Which of 9 crystals that contain ruthenium has a density of states near the Fermi level of 2.258 states/eV per atom, within 0.050 states/eV per atom? We calculate the density of states near the Fermi level one candidate at a time with LDA in Elk. All calculations start from structures relaxed with r2SCAN. Below is the mean atomic mass for all candidates, known before the search starts.

| candidate | structure | mean atomic mass (u) |
|---|---|---|
| NbAlCuRu | Pmmm | 71.13 |
| NbRu | Cmmm | 96.99 |
| VRu | CsCl type | 76.01 |
| Ni2PtRuSi4 | Pm | 65.73 |
| ZrRuSi | P-62m | 73.46 |
| NbAlRhRu | P4mm | 80.97 |
| TiRuCN | R3m | 43.74 |
| TiCo3Ru3Mo | P4mm | 77.98 |
| RuMo | CsCl type | 98.51 |

Earlier results for crystals that contain ruthenium show that those with a higher mean atomic mass mostly have a higher density of states near the Fermi level, which helps choose where to look next.

The search begins with NbAlRhRu. Its density of states near the Fermi level is 0.654 states/eV per atom. That is too low, so a crystal with a higher mean atomic mass is next: RuMo, whose mean atomic mass is 98.51 u. It gives 2.255 states/eV per atom. That fits the target of 2.258 states/eV per atom, so this crystal is the answer.